We searched 10 films that contain scandium for a crystal whose electron affinity equals 2.966 eV to within 0.100 eV, calculating one candidate at a time with PBEsol in GPAW. Earlier calculations had given the mean nearest-neighbour distance of every candidate. These values are collected in the following table.

| candidate | crystal structure | film | mean nearest-neighbour distance (Å) |
|---|---|---|---|
| ScAlAsP(100) | Pmn2_1 | 6.1 Å | 2.413 |
| ScInO3(0001) | R-3 | 19.1 Å | 2.063 |
| Sc2TeSeO(11-20) | R3m | 3.7 Å | 2.321 |
| Cs2NaScI6(110) | Fm-3m | 8.4 Å | 3.079 |
| ScOF(010) | P2_1/c | 7.7 Å | 1.991 |
| ScAgS2(11-20) | R3m | 3.7 Å | 2.426 |
| Sc2GeS4(100) | I-4m2 | 7.8 Å | 2.465 |
| Sc3In2N5(001) | – | 11 Å, In at the surface | 2.228 |
| ScAl2P3(11-20) | P-6m2 | 3.6 Å | 2.402 |
| ScBN2(11-20) | P3m1 | 9.1 Å | 1.603 |

The choice was guided by earlier results for films that contain scandium, in which a larger mean nearest-neighbour distance mostly went with a larger electron affinity. Starting with Sc2TeSeO(11-20), we obtained 4.201 eV. As the last result was too high, the search moved to a smaller mean nearest-neighbour distance and took ScOF(010) (1.991 Å), giving 1.142 eV. Fitting a straight line to the last two points gave a mean nearest-neighbour distance of roughly 2.188 Å for the target. The candidate nearest to this, Sc3In2N5(001) (2.228 Å), gave 3.958 eV. The straight line through the previous two results reached the target at a mean nearest-neighbour distance of about 2.145 Å. Among those left, ScInO3(0001) was nearest, at 2.063 Å, and its result was 3.335 eV. No further candidate was calculated. Taken together, the results and the search rule indicated mean nearest-neighbour distance between 1.991 Å and 2.063 Å for the wanted crystal, yet no untried candidate had a value there. Of all the results, that of ScInO3(0001) came closest, with 3.335 eV.